**Finding a target surface energy among films with (001) faces that contain palladium**

The task is to find, among 13 films with (001) faces that contain palladium, one whose surface energy is 1.748 J/m² within 0.030 J/m². The surface energy comes from EAM calculations in LAMMPS, run for one candidate at a time. For each candidate, the mean nearest-neighbour distance from earlier calculations is as follows.

```
candidate      crystal structure    film  mean nearest-neighbour distance (Å)
AuPd2(001)                  Cmcm   4.0 Å                                 2.70
Pd(001)                      fcc   5.8 Å                                 2.69
Au2Pd(001)                I4/mmm  18.1 Å                                 2.79
Ni2Pd(001)                  C2/c   4.2 Å                                 2.51
Au4Pd(001)                  C2/m  12.0 Å                                 2.76
Pd2Pt(001)                I4/mmm  11.9 Å                                 2.73
NiPd(001)                   Pmmn  10.8 Å                                 2.55
FeCo2Pd2(001)               C2/m  10.4 Å                                 2.51
Ag2Pd(001)                  Immm  13.0 Å                                 2.80
Pd2Pt3(001)                 C2/m  13.1 Å                                 2.71
NiPd3(001)                  C2/c   8.8 Å                                 2.63
Ni3Pd2(001)                 C2/m  10.9 Å                                 2.51
Fe2CoPd(001)                Cmcm   6.1 Å                                 2.47
```

In earlier results for films with (001) faces that contain palladium, the mean nearest-neighbour distance and the surface energy mostly move in opposite directions. A larger mean nearest-neighbour distance therefore points to a lower surface energy, and that guides the choice.

1. First up is Pd2Pt(001). Its surface energy comes out at 1.390 J/m².
2. Since the value falls short, a candidate with a smaller mean nearest-neighbour distance comes next. That is NiPd(001) (2.55 Å), which gives 1.757 J/m².

That result is within the tolerance of the target, so this is the crystal the search was after.